# Which of the crystals that contain aluminium has the wanted band gap?

Here the question is which of 11 crystals that contain aluminium reaches a band gap of 2.11 eV, give or take 0.10 eV. The band gap is computed for one candidate at a time, with PBEsol in GPAW 26.7.0. The structures were not relaxed with the method used for these calculations. They come from an earlier relaxation with PBE.

The following table lists the candidates together with their known mean atomic mass.

```
candidate	structure	mean atomic mass (u)
AlGa5P2N4	P3m1	41
AlInB4Sb6	Cm	76
Sc2AlBiO6	R3	42
Ca2TaAlO6	P4/mmm	38
AlBN2	P3m1	16
CrAl3O6	R3	23
AlIn3	P4/mmm	93
Al3GaIn2N6	P31m	39
LaAl3Cu	I4mm	57
GaAl3N4	P3m1	26
AlGa2SbAs2	Cm	73
```

For crystals that contain aluminium, earlier results suggest that the band gap is mostly smaller where the mean atomic mass is higher. We use this as a guide.

AlGa5P2N4 is the first candidate. Its result is 0.00 eV.

The value is too low. AlBN2, whose mean atomic mass is lower at 16 u, comes next and gives 3.86 eV.

From a straight line through the two most recent results, the target corresponds to a mean atomic mass of about 27 u. The closest remaining crystal is GaAl3N4 (26 u), with a result of 3.21 eV.

The result lies above the target, so we pick Al3GaIn2N6, whose mean atomic mass of 39 u is higher. Its result is 1.40 eV.

We next take Ca2TaAlO6, whose mean atomic mass of 38 u is closest to the linear estimate of 34 u from the last two results. It gives 1.63 eV.

After five runs, we stop the search without having found the crystal we were looking for. The rule we followed, together with the values obtained so far, places the wanted mean atomic mass between 26 u and 38 u. No candidate left on the list lies in that interval. The nearest value we obtained was 1.63 eV, for Ca2TaAlO6.